The task here is to find the biaxial strain in the (001) plane that brings the density of HfV3O8 (Pmmm) to 5.70 g/cm³, with a tolerance of 0.03 g/cm³. The answer comes from calculations with PBEsol using GPAW. Calculations are available only at the following settings: 0, +1.5, +3 and +4.5 %.

Our starting point is 0 %, which gives 6.03 g/cm³. The value so far is too high. Since stretching a crystal usually lowers its density, the next setting should lie on the side this indicates, so we try +1.5 %. It gives 5.89 g/cm³. A linear estimate from the last two runs puts the target at about +3.5 %. The nearest setting we can use is +3 %, and it gives 5.76 g/cm³. The last step went the right way but not far enough, so the next run is at +4.5 %, further on. It gives 5.63 g/cm³. Since +3 % and +4.5 % are adjacent settings and their results bracket 5.70 g/cm³ without either being close enough, no setting satisfies the target. The best we can do is +3 %, which gives 5.76 g/cm³. A straight line through the two results crosses the target near +3.7 %.